### Finding the strain along [001] under uniaxial stress that gives TiTaWSi6 (P2) a chosen uniaxial stress

Using r2SCAN in VASP 6.6.1, we look for the strain along [001] under uniaxial stress that brings the uniaxial stress of TiTaWSi6 (P2) to -12.34 GPa, within 1.00 GPa. Only the settings -3, -1.5, +1.5 and +3 % are available for runs.

A first calculation at +3 % yields 9.91 GPa. The value so far is too high. Since more stretching needs more tensile stress, the next run moves to +1.5 %, which gives 5.23 GPa. On a straight line through the two most recent points, the target would be met at about -4.1 %. The closest available setting, -3 %, gives -12.11 GPa. That is within the tolerance, and the search is complete.

The runs mentioned on this page are tabulated below in the sequence they were done.

```
strain (%)  uniaxial stress (GPa)
3                            9.91
1.5                          5.23
-3                         -12.11
```